Using AM05 in SIESTA 5.4.2, I searched for the strain along [001] under uniaxial stress that gives HfO2 (P4_2/nmc) a mean nearest-neighbour distance of 2.0664 Å, within 0.0009 Å. I can give results for -2.4, -1.2, 0, +1.2 and +2.4 % only, since these are the settings at which runs are possible.

Starting at +1.2 %, I get 2.0520 Å.

Too low so far. Since a single run does not fix the direction, I run at -1.2 % as well and get 2.0619 Å.

The last two runs, joined by a straight line, point to about -2.3 %. I take -2.4 % as the nearest setting and obtain 2.0665 Å.

This falls within the tolerance, so I ended the search.